Question: at which share of Cu replaced by Al does the transverse speed of sound of Cu (fcc) reach 2.50 km/s, within 0.05 km/s? Calculations with PET-OMAD-S in UPET 0.3.1 answer it. Runs are available only at 0, 25, 75 and 100 %.

Run 1 at 75 % gives 2.88 km/s. The result is too high. One point does not give a direction. So the next run is at 100 %, giving 3.67 km/s. Moving in that direction does not help. At 25 %, on the other side, the result is 2.60 km/s. That step was too small. The next run goes further, to 0 %. It gives 2.35 km/s. The search ends without a match. 0 % and 25 % are neighbours, and 2.50 km/s falls between their results. Neither is close enough. Closest: 25 % at 2.60 km/s. Linear interpolation puts the target near 15 %.